Finding the pressure at which RuP2 (Pnnm) reaches a wanted lattice parameter a

Problem: at which pressure does the lattice parameter a of RuP2 (Pnnm) reach 5.045 Å, within 0.003 Å? I answer this with PBEsol calculations in ABINIT 10.8.3. Only the following settings can be computed: 0, 4, 8 and 12 GPa.

Starting at 0 GPa, I get 5.112 Å. So far the value is too high. From physics, pressure usually shortens the lattice parameters. I therefore continue with 8 GPa, and the result is 5.065 Å. From the last two points, a straight line gives roughly 11.4 GPa. The closest setting I can use is 12 GPa, and it gives 5.043 Å. That is within tolerance: 12 GPa gives 5.043 Å. I made three runs to get here.